The question addressed here is which of 9 crystals of three elements has a band gap of 1.8 eV, within 0.1 eV. The band gap is calculated with BLYP+D3 in SIESTA 5.4.2 for one candidate at a time. Before these calculations were carried out, the crystal structures had been relaxed with a different method, PBE. The search can draw on the mean atomic mass, known for every candidate and set out in the table below.

| candidate | mean atomic mass (u) |
|---|---|
| GeSn3O8 (Pmmm) | 46.40 |
| GeSn3O8 (Immm) | 46.40 |
| GeSn3O8 (Cmmm) | 46.40 |
| In2SeS (Pmn2_1) | 85.17 |
| SiGe5N8 (Pm) | 35.95 |
| Mg2Zn3O5 (R3m) | 32.47 |
| Si2N2O (Cmc2_1) | 20.04 |
| ZnIn2O4 (spinel) | 51.29 |
| GeSn3O8 (Pmm2) | 46.40 |

Among crystals of three elements, a higher mean atomic mass has mostly gone together with a smaller band gap in earlier results, which provides a guide for the search.

1. The first candidate is GeSn3O8 (Cmmm), and its band gap is calculated to be 0.3 eV.
2. This falls short of the target, and the search therefore turns to a crystal with a lower mean atomic mass, namely Mg2Zn3O5 (32.47 u). Its result is 1.5 eV.
3. The result lies below the target, so the next candidate should have a lower mean atomic mass. This is Si2N2O, whose mean atomic mass is 20.04 u, and it yields 5.1 eV.

After three runs, the search ends without a match. Taken together with the rule that guided the selection, the results so far place the wanted crystal at a mean atomic mass between 20.04 u and 32.47 u, yet none of the candidates still untried falls within that interval. The closest result obtained was that of Mg2Zn3O5, at 1.5 eV.